# Search over biaxial strain in the (0001) plane for a given density of ScInN2 (R-3m)

The runs below seek the biaxial strain in the (0001) plane at which ScInN2 (R-3m) has a density of 6.721 g/cm³, within 0.010 g/cm³. All of them were carried out with PBEsol in VASP 6.6.1. Because runs are possible only at -2.4, -1.6, -0.8 and 0 %, any setting outside this list lies beyond what the data set can address.

A first calculation at 0 % returns 6.561 g/cm³. The result up to here was too low. Given that stretching a crystal usually lowers its density, the appropriate next setting was -1.6 %, and it gave 6.715 g/cm³. This meets the target of 6.721 g/cm³ within the tolerance, and the search stopped after two runs in total.